I sought the biaxial strain in the (0001) plane at which the in-plane stress of AlN (wurtzite) comes to 4.662 GPa with a tolerance of 0.500 GPa, running PBEsol calculations in Quantum ESPRESSO at several settings. The available data are limited to the settings -1, -0.5, +0.5 and +1 %.

At -0.5 %, the starting point, the result is -2.313 GPa. It is known that more stretching needs more tensile stress. With the current value too low, this points me towards +0.5 %, where the result is 2.215 GPa. The straight line through the previous two results meets the target near +1.04 %. I chose +1 % as the closest setting and obtained 4.344 GPa. This lies within the tolerance of the target, so I end the search here, after three runs.

The table below lists all the runs described above, in the order in which I made them.

| strain (%) | in-plane stress (GPa) |
|---|---|
| -0.5 | -2.313 |
| 0.5 | 2.215 |
| 1 | 4.344 |